Matching a required maximum atomic spin moment within a set of crystals that contain nickel

The objective was a maximum atomic spin moment of 0.7 μB, within 0.1 μB, from one of 16 crystals that contain nickel. Candidates were calculated one after another in SIESTA 5.4.2 with PBEsol. The crystal structures had been relaxed with r2SCAN beforehand. The density of states near the Fermi level of each candidate was already known from earlier calculations and is listed below.

```
candidate           DOS within 0.2 eV of the Fermi level (states/eV per atom)
V2CoNi2Si4 (P3m1)                                                        0.58
Sr3Ni2O5 (Immm)                                                          0.60
NiCu9 (P-6m2)                                                            0.41
Co3Ni3PtW (P-4m2)                                                        1.13
Sc2NiO4 (I4/mmm)                                                         0.20
Ni4PdPt2 (R3m)                                                           1.65
FeNi3 (Cu3Au type)                                                       0.73
In2NiO4 (I4/mmm)                                                         0.23
NiAg9 (P-6m2)                                                            0.44
Al3CoNiPt (Amm2)                                                         0.57
NaNiO2 (C2/m)                                                            0.23
Ga2NiO4 (I4/mmm)                                                         0.29
ScNiO3 (R-3c)                                                            0.35
Fe9Ni (P-6m2)                                                            1.19
Fe2CoNi3Pt2 (Pmmm)                                                       0.66
Fe2NiPt5 (I4/mmm)                                                        1.00
```

Previous results for crystals that contain nickel had shown that a higher density of states near the Fermi level was mostly accompanied by a larger maximum atomic spin moment, and the next pick was based on this. The initial candidate, In2NiO4, yielded a maximum atomic spin moment of 0.5 μB. The value was below the target. Ga2NiO4 followed, with a higher density of states near the Fermi level of 0.29 states/eV per atom, and yielded 0.4 μB. For Ga2NiO4, the value went the wrong way despite the density of states near the Fermi level. Other factors evidently played a part, and the search went on. To bring the value up, a higher density of states near the Fermi level was needed. NiCu9, at 0.41 states/eV per atom, was calculated and returned 0.2 μB. Against expectation from the density of states near the Fermi level, the result for NiCu9 moved away from the target. The search was continued. With the result too low, the search moved to a higher density of states near the Fermi level: V2CoNi2Si4 (0.58 states/eV per atom), which gave 0.7 μB. The result met the target of 0.7 μB within the tolerance, so this was the crystal being sought.